Here is how I searched 16 crystals of space group Cm that contain oxygen for a density of 3.3 g/cm³, within 0.1 g/cm³. The runs used SevenNet-l3i5 in SevenNet, one candidate at a time.

These are the known mean atomic masses of the candidates:

| candidate | mean atomic mass (u) |
|---|---|
| ScAlGa2O6 | 30.7 |
| MgCuO2 | 30.0 |
| MgZnO2 | 30.4 |
| Zn2CdO3 | 48.5 |
| SnSiO3 | 39.0 |
| HfTiV2O8 | 38.0 |
| MgHg7O8 | 97.3 |
| Ba2Sr2CaO5 | 57.0 |
| Na4SiGeS4O2 | 29.4 |
| MgZn7O8 | 38.1 |
| BaPbSO5 | 57.1 |
| Sc2TiSiO7 | 25.3 |
| BaPb3S2O10 | 61.4 |
| Al3Ga2CuO8 | 29.4 |
| ScIn3O6 | 48.5 |
| Sr3Cu2PbO6 | 57.8 |

Among crystals of space group Cm that contain oxygen, a higher mean atomic mass mostly goes with a higher density. That guides the choice here.

1. The first candidate was MgZnO2. Its density came out at 4.1 g/cm³.
2. That is too high, so I picked a crystal with a lower mean atomic mass: Sc2TiSiO7, at 25.3 u. It gave 3.3 g/cm³.

Sc2TiSiO7 comes out at 3.3 g/cm³, which meets the target. That took two runs.